Finding a crystal with a specified band gap among crystals of four elements

The goal is a crystal with a band gap of 2.431 eV, within 0.100 eV. The candidates are 12 crystals of four elements. We compute them one after another with LDA in FLEUR. The geometries come from an earlier relaxation with PBEsol.

The table below lists the known mean atomic mass of each candidate.

```
candidate,mean atomic mass (u)
FeCoPdRh (Pmmm),81.0
NiAuPdSn (P3m1),120.2
Ga2Cu2TeS3 (C2),61.3
SrCaAsI (Pmm2),82.4
SrMo2PbO8 (I-4),51.2
Ba2HfTiO6 (Fm-3m),59.7
MnAl2CoPt4 (R-3m),118.5
Y2MgNiAu (Cmmm),91.6
Li6IBrCl4 (Cmmm),32.5
CoCuAgRh (P1),83.3
Cs2LiGaCl6 (R-3m),55.5
LaBi2ClO4 (P4/mmm),82.0
```

Earlier results for crystals of four elements show that a higher mean atomic mass mostly goes with a smaller band gap. This trend guides the choice of candidates.

The first candidate is SrMo2PbO8. Its band gap comes out as 2.894 eV.

Since the value is above the target, we try Ba2HfTiO6, with a higher mean atomic mass of 59.7 u. This gives 2.406 eV.

The target, 2.431 eV, is thus met by this crystal. In total the search took two runs.